The question was at which pressure the mean nearest-neighbour distance of Pb2CBr2O3 (P4/mbm) came to 2.0059 Å, within 0.0020 Å. This was answered by PBEsol calculations in VASP. The runs were limited to 0, 2.5, 5 and 7.5 GPa. No other settings were possible.

First run at 0 GPa: 2.0209 Å. Result too high. Because pressure usually brings the atoms closer together, the search moved to 2.5 GPa, which returned 2.0049 Å. The search ended here, since the result was inside the tolerance. Total: two runs.